Finding the biaxial strain in the (0001) plane at which Te (P3_221) has the desired mean nearest-neighbour distance

For Te (P3_221), the biaxial strain in the (0001) plane is sought at which the mean nearest-neighbour distance equals 2.9269 Å to within 0.0008 Å. The calculations use rev-vdW-DF2 in VASP. Calculations are possible at -1.6, -0.8, 0, +0.8 and +1.6 % and at no other settings.

The search begins at 0 %, with a result of 2.9226 Å.

Since the result lies below the target and the direction is not yet known, a second run is made at +1.6 %, giving 2.9143 Å.

The last two runs, joined by a straight line, point to about -0.83 %. At -0.8 %, the nearest setting available, the result is 2.9270 Å.

This value meets the tolerance, and no further runs are needed.